## Looking through crystals of two elements for the required density of states near the Fermi level

The task is to find, among 12 crystals of two elements, a crystal whose density of states near the Fermi level is 0.722 states/eV per atom to within 0.040 states/eV per atom. Each candidate is calculated separately using Quantum ESPRESSO with TPSS. The starting point was a set of structures relaxed earlier with r2SCAN. For every candidate I already have the mean atomic mass, given in this table.

```
candidate   structure  mean atomic mass (u)
TiAg           P4/nmm                  77.9
ZrC         rock salt                  51.6
YH2          fluorite                  30.3
MnCo          WC type                  56.9
SiC         rock salt                  20.0
Sc2Si           P-62m                  39.3
ScH2         fluorite                  15.7
VS            WC type                  41.5
NbN          wurtzite                  53.5
LaH2         fluorite                  47.0
TaCo3      Cu3Au type                  89.4
WSi2         fluorite                  80.0
```

Among crystals of two elements, earlier results show that a higher mean atomic mass mostly goes with a higher density of states near the Fermi level. I let this guide which candidate to try. Starting with ZrC, I get 0.151 states/eV per atom for the density of states near the Fermi level. The value is below the target. I therefore chose WSi2, with its higher mean atomic mass of 80.0 u, and got 0.738 states/eV per atom. This crystal meets the target of 0.722 states/eV per atom, and I stopped the search here.